Candidates are drawn from 13 crystals that contain aluminium, and for each in turn the minimum direct gap is calculated with PW91 in PySCF 2.15.1. The aim is a value of 3.292 eV, within 0.100 eV. All structures used here had first been relaxed with PBEsol. For all candidates the mean atomic mass is available in advance:

| candidate | structure | mean atomic mass (u) |
|---|---|---|
| YAl2GaN4 | P-42m | 33.58 |
| Al3AsP2 | Imm2 | 36.30 |
| BaAl2SnO6 | R32 | 40.60 |
| ScAl2GaN4 | P-42m | 28.08 |
| Al2O3 | R-3c | 20.39 |
| GaAl3As4 | P-43m | 56.29 |
| GaAlAs2 | P-4m2 | 61.64 |
| InAlSb2 | P3m1 | 96.33 |
| Al3GaSb4 | P-43m | 79.71 |
| Al2GaN3 | P3m1 | 27.62 |
| GaAlSb2 | P-4m2 | 85.06 |
| AlBiS3 | R3c | 66.43 |
| Al6Sb3As2P | Cm | 59.00 |

Among crystals that contain aluminium, a higher mean atomic mass has mostly gone with a smaller minimum direct gap in earlier results, and the choice is guided by this.

1. For GaAl3As4, the first candidate, the minimum direct gap comes out at 1.306 eV.
2. The value lies below the target, so Al2GaN3, whose mean atomic mass of 27.62 u is lower, is calculated next, giving 3.046 eV.
3. The straight line through the two most recent results meets the target at a mean atomic mass of about 23.57 u. Nearest of the rest is Al2O3, at 20.39 u, with a result of 6.127 eV.

The mean atomic mass of the wanted crystal should lie between 20.39 u and 27.62 u, on the evidence of the results so far and the rule behind the search. No untried candidate is to be found there, so the search stopped after three runs. The nearest result was 3.046 eV, for Al2GaN3.